For Al (fcc), the strain along [001] under uniaxial stress giving an electron mean free path at 300 K of 26.82 nm, within 0.02 nm, was sought. The runs used r2SCAN in the unnamed code. Runs were available for -2, -1, 0, +1 and +2 %, and only for these.

Starting at -1 %, the calculation returned 27.88 nm. The value was above the target. With one run only the direction was unknown, so +1 % was tried next, giving 26.82 nm. The result lay within the tolerance of the target, so no further runs were made.